At what biaxial strain in the (0001) plane does Mo2Se3S (P-3m1) reach a density of 6.81 g/cm³, within 0.02 g/cm³? Calculations with PET-OMat-S+D3(BJ) in UPET 0.3.1 can answer that, as follows. Only the following settings can be run: -1.6, -0.8, 0, +0.8 and +1.6 %.

The first run, at 0 %, gives 6.65 g/cm³.

The value so far is too low. Since stretching a crystal usually lowers its density, the next setting to try is -0.8 %, which gives 6.73 g/cm³.

Fitting a straight line to the last two runs gives roughly -1.60 %. Taking the nearest available setting, -1.6 %, the result is 6.81 g/cm³.

This result is close enough to 6.81 g/cm³, and the search ends after three runs.